Which strain along [001] under uniaxial stress gives CdP4 (P2_1/c) a band gap of 0.293 eV, to within 0.009 eV? Runs with PBEsol in VASP 6.6.1 settle the question. You can run the calculation only at 0, +0.75, +1.5 and +2.25 %.

Run one uses 0 % and returns 0.181 eV.

Since the first run sits at an end of the available range and falls short of the target, the search continues on the one side that is left. The next run uses +1.5 % and gives 0.275 eV.

The direction is right and the step too small. A run at +2.25 %, further on, gives 0.322 eV.

The target of 0.293 eV lies between the results for +1.5 % and +2.25 %, which are neighbours among the available settings. Neither result falls within the tolerance, so the search ends without a match. The closest is +1.5 % with 0.275 eV, and linear interpolation puts the target at about +1.79 %.